# Which of the crystals of two elements reaches a wanted Fermi velocity

I look among 13 crystals of two elements for one with a Fermi velocity of 7.99 ×10⁵ m/s within 0.30 ×10⁵ m/s, calculating each candidate in turn with r2SCAN+D3(BJ) in VASP 6.6.1. Before these calculations, the structures were relaxed with PBE+D3(BJ).

For all candidates, the mean atomic mass is known in advance:

<table>
<tr><th>candidate</th><th>structure</th><th>mean atomic mass (u)</th></tr>
<tr><td>BiSe</td><td>rock salt</td><td>143.98</td></tr>
<tr><td>InS</td><td>rock salt</td><td>73.44</td></tr>
<tr><td>InS</td><td>P6_3/mmc</td><td>73.44</td></tr>
<tr><td>GaTe</td><td>rock salt</td><td>98.66</td></tr>
<tr><td>CuCl2</td><td>fluorite</td><td>44.82</td></tr>
<tr><td>Zn2N</td><td>R-3m</td><td>48.26</td></tr>
<tr><td>Ca2N</td><td>R-3m</td><td>31.39</td></tr>
<tr><td>GaSe</td><td>rock salt</td><td>74.35</td></tr>
<tr><td>CuCl2</td><td>P4/mmm</td><td>44.82</td></tr>
<tr><td>BiSe</td><td>zinc blende</td><td>143.98</td></tr>
<tr><td>BiI</td><td>rock salt</td><td>167.94</td></tr>
<tr><td>InSe</td><td>rock salt</td><td>96.90</td></tr>
<tr><td>BiI</td><td>P6_3/mmc</td><td>167.94</td></tr>
</table>

My choice was guided by earlier results for crystals of two elements. In these, a higher mean atomic mass mostly comes with a higher Fermi velocity. The first candidate is GaSe, with a Fermi velocity of 10.11 ×10⁵ m/s. Since the value is above the target, I choose CuCl2 (fluorite), whose mean atomic mass is lower at 44.82 u. Its result is 1.74 ×10⁵ m/s. The result is too low. I move to a higher mean atomic mass and try InS (rock salt) (73.44 u), which gives 7.99 ×10⁵ m/s. With this result, the search is complete. This is the crystal I was after.